# Locating the strain along [100] under uniaxial stress at which SnPb2Se2S (Immm) reaches a target uniaxial stress

Calculations with PBEsol in GPAW determine the strain along [100] under uniaxial stress at which SnPb2Se2S (Immm) has a uniaxial stress of −0.63 GPa, to within 0.09 GPa. Runs are available only at -1.5, -0.75, +0.75 and +1.5 %.

Starting at +1.5 %, the calculation gives 0.89 GPa. The value is too high. Since more stretching needs more tensile stress, the next setting is −0.75 %, which gives −0.45 GPa. Not far enough yet. Continuing in the same direction to −1.5 %: −0.90 GPa. The search stops with no accepted setting. The results for −1.5 % and −0.75 %, which are neighbouring settings, enclose the target of −0.63 GPa, but both miss the tolerance. −0.75 % gives the nearest value, −0.45 GPa. A linear estimate places the target near −1.05 %.